The aim is to locate the biaxial strain in the (0001) plane for which the density of Mg4SiGeO8 (P3m1) comes to 3.773 g/cm³ within 0.010 g/cm³, using LDA in SIESTA. The choice is restricted to -1.5, 0, +1.5 and +3 %, since those are the only settings at which runs can be made.

The search begins at 0 %, which gives 3.686 g/cm³.

At this point the result is too low. We know that stretching a crystal usually lowers its density, so the search moves to -1.5 %, and that run gives 3.778 g/cm³.

That is within the tolerance of the target, so the search stops here.